# Finding the pressure that gives AlBP2 (P-4m2) the change in volume per atom we want

You wanted to know at which pressure AlBP2 (P-4m2) has a change in volume per atom of −10.0 %, to within 0.4 %. I ran PBE+D3(BJ) in VASP at several settings to find out. The setup allows runs at 5, 10, 15 and 20 GPa, but not at any other setting.

I started at 10 GPa, which gave −7.2 %. Since the value was too high and a single run gives no direction, I tried 20 GPa next and got −12.5 %.

The last two runs, joined by a straight line, point to roughly 15.3 GPa. I used 15 GPa, the closest available, and it gave −10.0 %. Since that falls inside the tolerance, no further runs were needed. In total it took three runs.